## Target maximum zone-centre phonon frequency without LO shift in crystals of space group P4/nmm

The question is which of 13 crystals of space group P4/nmm reaches a maximum zone-centre phonon frequency without LO shift of 1079 cm⁻¹, with a tolerance of 20 cm⁻¹. Candidates are calculated individually with HSE06 in the unnamed code. The following values of the mean nearest-neighbour distance come from earlier calculations on the candidates.

<table>
<tr><th>candidate</th><th>mean nearest-neighbour distance (Å)</th></tr>
<tr><td>TaWGe</td><td>2.63</td></tr>
<tr><td>ScHfSn</td><td>3.01</td></tr>
<tr><td>TaCrN</td><td>2.10</td></tr>
<tr><td>Lu2BiAs</td><td>2.79</td></tr>
<tr><td>TiTa2N</td><td>2.21</td></tr>
<tr><td>WO3</td><td>1.81</td></tr>
<tr><td>SrCuSeF</td><td>2.51</td></tr>
<tr><td>TiCu</td><td>2.59</td></tr>
<tr><td>Cu2Ag</td><td>2.54</td></tr>
<tr><td>ZrTaSi</td><td>2.74</td></tr>
<tr><td>HfTaSi</td><td>2.72</td></tr>
<tr><td>TaNbN</td><td>2.22</td></tr>
<tr><td>TiV2N</td><td>2.09</td></tr>
</table>

The candidates are crystals of space group P4/nmm. For such crystals of space group P4/nmm, earlier results link a larger mean nearest-neighbour distance with a lower maximum zone-centre phonon frequency without LO shift in most cases. The choice relies on this link.

The search starts with Cu2Ag, which gives 215 cm⁻¹. The result is too low, so the next candidate has a smaller mean nearest-neighbour distance: WO3, at 1.81 Å. It gives 1078 cm⁻¹. With this result the target of 1079 cm⁻¹ is met, and the search stops after two runs.